The effective hole mass of crystals of space group Pmn2_1: a screening for a specified value

This search aims to identify, among 13 crystals of space group Pmn2_1, one whose effective hole mass equals 1.69 mₑ within 0.10 mₑ. The effective hole mass of each candidate is computed individually with PBE in CP2K 2026.2.

The following table gives, for each candidate, the minimum direct gap taken from earlier calculations.

\begin{tabular}{lr}
\hline
candidate & minimum direct gap (eV) \\
\hline
Sc2SnPbO6 & 2.023 \\
ZnGeO2 & 1.982 \\
TiGeO4 & 1.478 \\
Li3PO4 & 6.000 \\
Al2SeS & 1.808 \\
Li2ZnSnS4 & 1.767 \\
NbVO5 & 1.965 \\
AlInAs2 & 0.349 \\
Sc2TiPbO6 & 2.238 \\
LiAgH2 & 2.094 \\
InAlN2 & 0.967 \\
CaSO4 & 5.905 \\
AlInP2 & 1.428 \\
\hline
\end{tabular}

In earlier results for crystals of space group Pmn2_1, the effective hole masses and minimum direct gaps mostly rise together: a larger minimum direct gap goes with a larger effective hole mass. The search draws on this.

The first crystal taken up is CaSO4, and its effective hole mass is found to be 3.07 mₑ.

This is above the target, so a crystal with a smaller minimum direct gap is taken next. The choice is Sc2TiPbO6, whose minimum direct gap is 2.238 eV, and it gives 1.68 mₑ.

The crystal thus meets the target of 1.69 mₑ, and the search concludes.